To find the biaxial strain in the (001) plane for which the strain normal to the plane of CdSe (zinc blende) is -0.777 % (within 0.100 %), I ran a series of PBEsol calculations in Quantum ESPRESSO. Only -1, -0.5, +0.5 and +1 % can be used as settings.

I started at -0.5 %, which gives 0.721 %. The value so far is too high. Since a crystal that is stretched in a plane usually gets thinner across it, I moved to +1 %, which gave -1.439 %. Drawing a straight line through the two most recent results puts the target at roughly +0.54 %. The nearest setting I can use is +0.5 %. It gives -0.733 %. The value is within the tolerance, so the search was complete after three runs.